To find the strain along [0001] under uniaxial stress at which NbVBC (R3m) had a density of 6.437 g/cm³, within 0.005 g/cm³, a series of PBE calculations was run in VASP 6.6.1. The calculations were restricted to the settings 0, +1, +2 and +3 %, and no other values were accessible.

The search began at 0 %, which gave 6.530 g/cm³. At this stage the result was too high. It is known that stretching a crystal usually lowers its density, so the search moved to +2 %. There the value was 6.470 g/cm³. A straight line through the last two runs reached the target at about +3.1 %. The nearest available setting was +3 %, which gave 6.439 g/cm³. This met the target within the tolerance, which concluded the search.